Biaxial strain in the (0001) plane required for a target density in ScMn3Fe3Sn6 (P6mm)

The question here is at which biaxial strain in the (0001) plane the density of ScMn3Fe3Sn6 (P6mm) reaches 8.028 g/cm³, within 0.010 g/cm³. Calculations with SevenNet-0 in SevenNet are used to answer it. The available settings are limited to -0.75, 0, +0.75 and +1.5 %, and no runs are possible between or beyond them.

Starting at 0 %, the calculation gives 7.949 g/cm³. So far the result is too low. It is known that stretching a crystal usually lowers its density, and this points to -0.75 % as the next setting. That run gives 8.030 g/cm³. The value falls within the tolerance of the target, which completes the search in two runs.